Finding the pressure that gives BeO (wurtzite) a chosen minimum direct gap

We want to find the pressure at which BeO (wurtzite) has a minimum direct gap of 10.905 eV, to within 0.050 eV. The calculations are done with G0W0@PBE in VASP. Structural relaxation was done beforehand, with PBEsol. For this question, only the settings 0, 5, 10 and 20 GPa are open to us in the runs.

Run 1 is made at 0 GPa. Result: 10.397 eV. Because the opening run was made at an extreme setting and already gave a value that is too low, the search can only move in one direction. We continue with 5 GPa, which yields 10.664 eV.

The last two runs, joined by a straight line, point to roughly 9.5 GPa. At 10 GPa, the nearest setting available, the result is 10.908 eV. The target is reached within the tolerance after three runs, and the search is complete.